### Band gap screening of crystals that contain silicon against a target value

This section searches 13 crystals that contain silicon for one with a band gap of 2.0 eV within 0.2 eV. Each candidate's band gap is calculated in turn with RPBE, using ABINIT 10.8.3. Note on method: the structures were relaxed with PBEsol ahead of, and independently of, the calculations reported here. The candidates, with their previously known mean atomic masses, are these:

```
candidate    structure  mean atomic mass (u)
SiSn              P3m1                 73.40
CdAg2SiSe4        Aem2                 84.01
TiSiO4              P2                 23.32
SiSnC2            P3m1                 42.70
Ti2TaVSi4         Pmmm                 55.00
YScSi2O7            C2                 27.46
SiC               P3m1                 20.05
SiC                R3m                 20.05
Si5Sn             Imm2                 43.19
Ti2CoNi3Si6       Amm2                 41.60
CdAg2SiSe4         I-4                 84.01
Si3Sn             Pmma                 50.74
WMoSi4              P2                 65.36
```

Previous results show a tendency, within crystals that contain silicon, for a higher mean atomic mass to go with a smaller band gap. This informs the order in which candidates are examined.

The search starts with SiSn, which gives 0.0 eV. Since the result is below the target, Si5Sn is chosen next for its lower mean atomic mass of 43.19 u. Its result is 0.4 eV. This is too low, so a crystal with a lower mean atomic mass comes next: SiC (P3m1), whose mean atomic mass is 20.05 u. It gives 1.8 eV. This is the crystal that was sought, and the search ends here.